This search looks for the biaxial strain in the (001) plane at which the density of Ti3MoSi3Ge (Pm) equals 5.631 g/cm³ within 0.010 g/cm³. Each run is a PBEsol calculation in GPAW. In this workflow I am limited to the settings -2, -1, 0, +1 and +2 %.

The run at +1 % comes first and gives 5.571 g/cm³. At this point the result was too low. It is known that stretching a crystal usually lowers its density, so the next run used -1 % and gave 5.689 g/cm³. A linear estimate from the last two runs puts the target near 0.0 %, so I run at 0 %, the closest setting available. It gives 5.632 g/cm³. That is within the tolerance, so the search stops here.